Question: at what strain along [001] under uniaxial stress does the transverse strain of VNiCu (Imm2) reach -0.464 %, within 0.080 %? I answered this with PBEsol calculations in VASP 6.6.1. The setting can only take the values -3, -1.5, +1.5 and +3 %.

First run, at +3 %: -0.837 %.

The value so far is too low. Since a crystal that is stretched in one direction usually shrinks across it, the next setting to try is +1.5 %, which gives -0.417 %.

That is close enough to -0.464 % to be within the tolerance, so no further runs are needed.